# The volume per atom of V3Ag (Cu3Au type) as a function of pressure, and where it meets the target

We want to find the pressure at which V3Ag (Cu3Au type) has a volume per atom of 13.804 Å³, within 0.030 Å³. The runs are done with r2SCAN+rVV10, using VASP 6.6.1. We should keep in mind that runs can only be made at the following settings: 0, 2.5, 5 and 7.5 GPa.

We begin at 0 GPa and obtain 14.183 Å³. The value so far is too high. Since pressure lowers the volume per atom, the next setting should lie on the side this indicates, and so we take 2.5 GPa, which gives 13.998 Å³. The straight line through the two most recent results crosses the target close to 5.1 GPa. So we run at 5 GPa, the nearest setting, and get 13.825 Å³. The result is close enough to the target of 13.804 Å³, and no further runs are needed.